The density of states near the Fermi level of 11 crystals that contain vanadium is calculated one by one with PBEsol in GPAW until one comes within 0.020 states/eV per atom of 0.862 states/eV per atom. For each candidate, the mean nearest-neighbour distance is already known from earlier calculations and is given below.

```
candidate   structure  mean nearest-neighbour distance (Å)
Ta2V             Fmmm                                2.658
ZrTaV2Si4        Pmmm                                2.541
Zr6VTe2         P-62m                                2.816
HfVWC2            R3m                                2.121
VNi2Si        Heusler                                2.447
V2Ga2CoRe3        R3m                                2.546
VSiGe            I4mm                                2.585
TaV3Si3Ge        Pmm2                                2.481
KVTe2             R3m                                2.925
VGe2Sn          P-4m2                                2.488
VCuI2F           P2/m                                2.412
```

The search is guided by earlier results for crystals that contain vanadium, in which those with a larger mean nearest-neighbour distance mostly also have a higher density of states near the Fermi level.

The first candidate is VGe2Sn, and its density of states near the Fermi level comes out as 0.726 states/eV per atom. This is below the target, and VSiGe is chosen next for its larger mean nearest-neighbour distance of 2.585 Å. It yields 0.419 states/eV per atom. With VSiGe, the result moved in the wrong direction, so the mean nearest-neighbour distance does not fully determine the outcome. The search continues from here. With the value too low, a candidate with a larger mean nearest-neighbour distance follows. KVTe2, whose mean nearest-neighbour distance is 2.925 Å, gives 0.979 states/eV per atom. The last two results, joined by a straight line, point to a mean nearest-neighbour distance of about 2.854 Å. Running Zr6VTe2 (2.816 Å), the nearest remaining, gives 0.865 states/eV per atom. With this, the search has found the crystal it was looking for after four runs.